Finding the biaxial strain in the (111) plane that gives Sr2ZrTiO6 (Fm-3m) a wanted strain normal to the plane

The task: find the biaxial strain in the (111) plane at which Sr2ZrTiO6 (Fm-3m) has a strain normal to the plane of -1.13 %, to within 0.10 %. Each run is a rigid-ion Morse calculation in LAMMPS. The choice is limited to -2, -1, +1 and +2 %, the only settings at which runs can be made.

At -1 %, the first result is 0.76 %.

So far the result is too high. We know that a crystal that is stretched in a plane usually gets thinner across it, so we move to +2 % and get -1.41 %.

Between -1 % and +2 % the result crosses the target. At +1 %, inside that range, it is -0.72 %.

The target of -1.13 % lies between the results for +1 % and +2 %, yet both miss the tolerance. We therefore report +2 %, the closer one, with -1.41 %. Drawing a line between the two results, we would reach the target near +1.6 %.